## A search among crystals that contain bismuth for a chosen density

My question here is which of 13 crystals that contain bismuth reaches a density of 6.831 g/cm³, with a tolerance of 0.100 g/cm³. I answered it by calculating candidates one after another with rev-vdW-DF2 in VASP. For each candidate the mean atomic mass is already known. It is listed in the following table.

```
candidate           mean atomic mass (u)
Cr2BiIBr2 (Pmm2)                     100
Bi3SbSe4S2 (Cm)                      113
Bi3SbS6 (Cm)                          94
Ge2BiSbS5 (P3m1)                      71
SnBi2Te4 (R-3m)                      150
Ge2BiSb3S8 (Cm)                       70
CuBiSeCl2 (Cmcm)                      84
GeSnBi2Se5 (R3m)                     112
GeBiSbTe4 (C2/m)                     131
BiSBr (Pnma)                         107
Zn3Bi2S2Cl8 (C2/m)                    64
Bi2Se2O (P4/nmm)                     118
ZnBi2Te4 (R-3m)                      142
```

Among crystals that contain bismuth, a higher mean atomic mass has mostly gone together with a higher density in earlier results, and I let this guide my choice. A first calculation, for CuBiSeCl2, gives 6.085 g/cm³. This is too low, so I turned to a crystal with a higher mean atomic mass: BiSBr, whose mean atomic mass is 107 u. It gives 6.496 g/cm³. A straight line through the last two results puts the target at a mean atomic mass of about 126 u. Of the remaining candidates, GeBiSbTe4 comes nearest, at 131 u, and it gives 6.816 g/cm³. I stop here, since this crystal meets the target of 6.831 g/cm³.